It is to be determined at which biaxial strain in the (001) plane the band gap of VCoSi (half-Heusler) is 0.49 eV, with a tolerance of 0.01 eV. WC calculations in PySCF are used for this. Before the values were calculated, the structures were relaxed with PBEsol. Only the settings -3, -2, -1 and 0 % are available for the runs.

A first run was made at 0 %, giving 0.54 eV. The first run was made at an end of the available range, and the value obtained was too high. Only settings on one side therefore remain, and -1 % is used next. A value of 0.49 eV is obtained. The value is accepted, since it falls within the tolerance of the target. The search ends after two runs.